Among 11 crystals that contain potassium, I searched for one with a formation energy of −1.1599 eV/atom, within 0.1000 eV/atom. The calculations used PBEsol in the unnamed plane-wave code, one candidate per run. From earlier calculations we have the volume per atom for each candidate:

| candidate | structure | volume per atom (Å³) |
|---|---|---|
| K2ZnHgAs2 | P-6m2 | 27.881 |
| KScZr2O6 | Amm2 | 13.928 |
| CsKAs2F12 | P-1 | 16.140 |
| KEuZn5Pd5 | Cmm2 | 17.612 |
| KBi4IO6 | P6/mmm | 25.350 |
| K4PI | R-3m | 43.061 |
| KCrS2 | R-3m | 19.625 |
| K5AgS3 | P-62m | 31.976 |
| K3CeF6 | Fm-3m | 21.415 |
| KAuS | Cmcm | 26.897 |
| KNbO3 | R3m | 12.843 |

I went by a trend seen in earlier results for crystals that contain potassium. Those with a larger volume per atom mostly have a higher formation energy.

The search began with KScZr2O6. That gives −3.0977 eV/atom. This falls short. K2ZnHgAs2 has a larger volume per atom, 27.881 Å³, so I tried it next. It gives −0.3731 eV/atom. A straight line through the last two results puts the target at a volume per atom of about 23.852 Å³. KBi4IO6 comes nearest among those left, at 25.350 Å³. It gives −1.1388 eV/atom. So this is the crystal that meets −1.1599 eV/atom.